Among 8 crystals of two elements, we look for one that reaches an effective electron mass of 0.353 mₑ, within 0.003 mₑ, calculating each candidate with LDA in Elk 10.4.9. Before these calculations, the crystal structures were relaxed with PBE.

For each candidate, the minimum direct gap is already known from earlier calculations:

```
candidate     structure  minimum direct gap (eV)
Li2Se      antifluorite                    3.181
Li2O       antifluorite                    5.194
CsBr          rock salt                    3.875
Li2Te      antifluorite                    2.973
AlP         zinc blende                    2.862
Li2S       antifluorite                    4.021
CdTe        zinc blende                    0.356
KBr           rock salt                    3.911
```

To choose among the candidates, the search uses what earlier results show for crystals of two elements, namely that a larger minimum direct gap mostly comes with a larger effective electron mass. For Li2Se, the first candidate, the calculated effective electron mass is 0.374 mₑ. A smaller minimum direct gap should bring the value down, so we try Li2Te (2.973 eV) and find 0.355 mₑ. So the search ends here, with the crystal it looks for.